Calculations with PBEsol+DMFT in w2dynamics, one candidate at a time, should find which of 10 crystals of space group I4/mmm that contain iron has a maximum lasting d-shell moment of 1.58 μB within 0.09 μB. r2SCAN provides the relaxed crystal structures that these calculations start from. The calculations assume a paramagnet at 600 K. We know the maximum instantaneous d-shell moment of each candidate from earlier calculations, and the table shows these values.

| candidate | max. instantaneous moment of a d shell (μB) |
|---|---|
| Ba2Fe2Se2Cl2O | 3.87 |
| Fe4Ni4Ir | 2.57 |
| Sc2Al4FeGe2 | 1.60 |
| Fe2PdPt5 | 3.06 |
| Ba2Fe2Se2OF2 | 3.85 |
| Ba2Fe2Se2Br2O | 3.88 |
| MnFe2Pt5 | 4.13 |
| Ba2FeF6 | 3.92 |
| Fe5Ni4 | 2.48 |
| Fe2NiPt5 | 3.01 |

Among crystals of space group I4/mmm that contain iron, a larger maximum instantaneous d-shell moment mostly goes with a larger maximum lasting d-shell moment, as earlier results show. The search uses this to choose its candidates.

The first candidate, MnFe2Pt5, gives 4.03 μB. Too high, so we pick a crystal with a smaller maximum instantaneous d-shell moment, namely Fe5Ni4 at 2.48 μB. It yields 2.01 μB. Since the value is too high, we choose Sc2Al4FeGe2, with a smaller maximum instantaneous d-shell moment of 1.60 μB. The calculation gives 0.18 μB. The results collected so far and the rule behind the search point to a maximum instantaneous d-shell moment between 1.60 μB and 2.48 μB. The untried candidates do not reach into this window, so the search closes without a find. Of the crystals computed, Fe5Ni4 comes closest, with 2.01 μB.